The aim here is to find the biaxial strain in the (0001) plane at which the volume per atom of Hf2S (P6_3/mmc) comes to 18.60 Å³, within 0.03 Å³. Each step is a PBEsol calculation run in VASP. Since calculations could be done at -2.4, -1.6, -0.8 and 0 % only, the question must be answered among these values.

Starting at 0 %, we find 18.79 Å³. -1.6 % is the next choice: the value is too high, and stretching a crystal usually gives it more volume. It yields 18.41 Å³.

From a straight line through the two latest points, the target should lie at roughly -0.80 %. A run at -0.8 %, the nearest setting to this, yields 18.60 Å³. This is within the tolerance, so the search ends here.